At which strain along [010] under uniaxial stress does the band gap of ThO2 (Pnma) reach 3.310 eV, to within 0.020 eV? Calculations with PBEsol in VASP answer the question. The available runs cover -2, -1, 0, +1 and +2 % and nothing in between.

The search opens at 0 %, where the result is 3.388 eV. That is too high, and a single run does not show which way to go, so a second run follows at -2 %. It gives 3.203 eV. A linear estimate from the last two results points to about -0.8 %. We run the nearest available setting, -1 %, and get 3.297 eV. The value meets the target of 3.310 eV within the tolerance. The search is complete after three runs.

All of the runs discussed above are gathered here in the order they were performed.

\begin{tabular}{lr}
\hline
strain (\%) & band gap (eV) \\
\hline
0 & 3.388 \\
-2 & 3.203 \\
-1 & 3.297 \\
\hline
\end{tabular}